**Crystals that contain arsenic: finding a match for a target estimated Vickers hardness**

Which of these 12 crystals that contain arsenic has an estimated Vickers hardness of 5.35 GPa, within 0.10 GPa? We find out by calculating estimated Vickers hardness for one candidate after another with SevenNet-0 in SevenNet.

Let's start from what we have: the formation energy of every candidate, known from earlier calculations.

```
candidate          formation energy (eV/atom)
Al3AsP2 (P3m1)                          −0.59
In2BAs2P (I-4m2)                         0.03
Al5SbAs2P2 (R3m)                        −0.46
Al2Ga4As3P3 (Cm)                        −0.45
Al3In3SbAs4P (Cm)                       −0.33
In3As2P (Imm2)                          −0.22
In3SbAsP (P3m1)                         −0.16
GaIn6As7 (R3m)                          −0.24
GaIn4Sb3As2 (Cm)                        −0.16
In3SbAs2 (P3m1)                         −0.18
GaIn2BAs4 (Pm)                          −0.03
Al5As3P2 (R3m)                          −0.55
```

Earlier results for crystals that contain arsenic show that those with a higher formation energy mostly have a lower estimated Vickers hardness. We can use that to guide the choice.

We begin with Al5SbAs2P2 and get an estimated Vickers hardness of 4.74 GPa. Too low. Next is Al5As3P2, whose formation energy is lower at −0.55 eV/atom, and it gives 5.40 GPa. This one meets the target of 5.35 GPa within the tolerance, which makes it the crystal we were after.